CdSnO3 (R32): the biaxial strain in the (11-20) plane is sought at which the minimum direct gap equals 0.395 eV within 0.010 eV. Runs use PBEsol in VASP. Structures: relaxed with PBE prior to these calculations. The available settings are limited to -3, -1.5, 0, +1.5 and +3 %.

First run, at 0 %: 0.497 eV.

The value is too high, and one run does not show the direction. A second run at -3 % gives 0.556 eV.

Wrong direction. The next run, at +1.5 %, gives 0.392 eV.

The result lies within tolerance. Total: three runs.

Exactly 0.395 eV corresponds, by interpolation, to about +1.46 %.